## Selecting one of the germanium vacancies by its defect formation energy

Calculations with PBE in VASP are run on 10 germanium vacancies, one after the other, until one has a defect formation energy of 2.30 eV within 0.30 eV. For each candidate, the outward shift of the neighbours from earlier calculations is shown in the table.

| candidate | crystal structure | defect | mean outward shift of neighbours (Å) |
|---|---|---|---|
| Si3Ge4Sn | R3m | Ge vacancy (site 3 of 4), cell of 31 atoms | -0.556 |
| Ge | P6_3/mmc | Ge vacancy (site 2 of 2), cell of 31 atoms | -0.268 |
| RuGe | P2_13 | Ge vacancy, cell of 31 atoms | -0.054 |
| GeSiC2 | R3m | Ge vacancy, cell of 27 atoms | 0.193 |
| Ge3N4 | P31c | Ge vacancy (site 2 of 2), cell of 27 atoms | 0.047 |
| Zr3Ag4Ge2 | P-62m | Ge vacancy, cell of 26 atoms | -0.072 |
| Zn2GeSnO6 | R3 | Ge vacancy, cell of 39 atoms | 0.191 |
| MgZnGeO4 | I2_12_12_1 | Ge vacancy, cell of 27 atoms | 0.178 |
| SiGe5 | Imm2 | Ge vacancy (next to 2 Ge and 2 Si), cell of 29 atoms | -0.275 |
| SiGe2SnO8 | Cmm2 | Ge vacancy (site 1 of 2), cell of 23 atoms | 0.101 |

For germanium vacancies, a larger outward shift of the neighbours mostly goes with a higher defect formation energy. The choice of candidate follows this. The first candidate is the Ge vacancy in GeSiC2. Its defect formation energy comes out at 4.01 eV. The value is above the target, so we pick a smaller outward shift of the neighbours. The Ge vacancy in SiGe2SnO8 has 0.101 Å and gives 9.91 eV. For the Ge vacancy in SiGe2SnO8, the value moved the wrong way. The outward shift of the neighbours is therefore not the only factor. The search goes on. To bring the value down, a crystal with a smaller outward shift of the neighbours is chosen. This is the Ge vacancy in Ge (-0.268 Å), which gives 2.16 eV. With 2.16 eV, the Ge vacancy in Ge meets the target of 2.30 eV. This took three runs.